Among 12 films that contain zinc we look for a crystal whose ionisation energy is 7.134 eV to within 0.060 eV. Each candidate is calculated separately with PBE0@PBE, using GPAW 26.7.0. The structures used here come from an earlier relaxation with r2SCAN. Earlier calculations give the following values of band gap for the candidates.

```
candidate           crystal structure    film  band gap (eV)
Zn5SeS4(100)                     Imm2   5.7 Å           4.10
ZnS(110)                  zinc blende  11.4 Å           4.28
Zn2CdSe3(11-20)                  P3m1   4.1 Å           3.86
Zn2BeSeS2(010)                   Imm2  11.1 Å           4.42
ZnSi2SnO6(001)                   C2/c   5.1 Å           5.97
ZnCd2Te2Se(010)                  Imm2   4.4 Å           3.02
ZnO(110)                  zinc blende   6.4 Å           3.76
ZnF2(110)                      rutile  10.2 Å           6.41
ZnCdTe2(11-20)                   P3m1   6.6 Å           3.37
K2Zn6O7(100)                 P4_2/mnm  10.8 Å           3.51
Mg3Zn2CdTe6(10-10)               P31m  20.1 Å           3.15
MgZnSe2(11-20)                   P3m1  10.4 Å           3.96
```

The choice is guided by a trend seen in earlier results for films that contain zinc: where the band gap is larger, the ionisation energy is mostly higher.

1. First, ZnS(110) is calculated, with an ionisation energy of 7.267 eV.
2. This is too high, so a crystal with a smaller band gap is taken next: Zn5SeS4(100), with 4.10 eV. It gives 7.119 eV.

Since this value is within the tolerance of the target, the crystal is the one sought, found after two runs.